### Finding a target band gap among crystals that contain gallium

Among 15 crystals that contain gallium, I searched for one with a band gap within 0.20 eV of 0.93 eV, calculating the candidates one at a time with HSEsol in VASP. Before the calculations, the crystal structures had been relaxed with PBEsol.

I already had the mean atomic mass for each candidate, as given below.

```
candidate            mean atomic mass (u)
ScAl2GaN4 (Pm)                      28.08
Sc2GaBN4 (Pm)                       28.31
AlGa7As6P2 (R3)                     64.16
Ga2Tl2TeSe2S (Fmm2)                108.23
GaP (rock salt)                     50.35
AlGaIn2Sb2As2 (Pm)                  89.96
Zn2Al3GaO8 (R-3m)                   29.24
Al3Ga2In3N8 (Cm)                    42.31
GaIn2AsP2 (Imm2)                    72.71
AlGaIn2O6 (P-6m2)                   42.23
GaInSb2 (Ima2)                     107.02
GaIn3N4 (Cm)                        58.78
Lu2GaInO6 (P-6m2)                   63.05
Al3Ga2As5 (Imm2)                    59.50
GaInCu2Te4 (I-4)                   102.75
```

For crystals that contain gallium, earlier results indicate that a higher mean atomic mass mostly goes with a smaller value of band gap, and I chose the candidates with this in mind. The first candidate is Zn2Al3GaO8, and its band gap comes out as 5.38 eV. Too high, so I looked for a higher mean atomic mass and took GaInCu2Te4 (102.75 u). The result is 1.05 eV. This crystal meets the target of 0.93 eV, and I ended the search here.